Among 12 crystals of two elements, we look for one with a mean nearest-neighbour distance of 2.2902 Å, within 0.0400 Å. Each candidate is calculated in turn with PBEsol+D3 in SIESTA. The table below gives the known mean atomic mass of every candidate.

```
candidate     structure  mean atomic mass (u)
CO2              P6_222                    15
CaC2             I4/mmm                    21
SiO2           fluorite                    20
SiC            wurtzite                    20
Rb2Te      antifluorite                   100
Al2O3              R-3c                    20
CaH2           fluorite                    14
ZnS              P6_3mc                    49
RbO               P-62m                    51
MgSe          rock salt                    52
Sb2S3              R-3m                    68
AlP         zinc blende                    29
```

Within crystals of two elements, earlier results link a higher mean atomic mass to a larger mean nearest-neighbour distance in most cases. This points the search to the next candidate.

First comes Al2O3, whose mean nearest-neighbour distance is 1.8582 Å.

To raise the result, we choose ZnS, whose mean atomic mass of 49 u is higher. The calculation gives 2.3133 Å.

This crystal is therefore the one sought, and the search ends after two runs.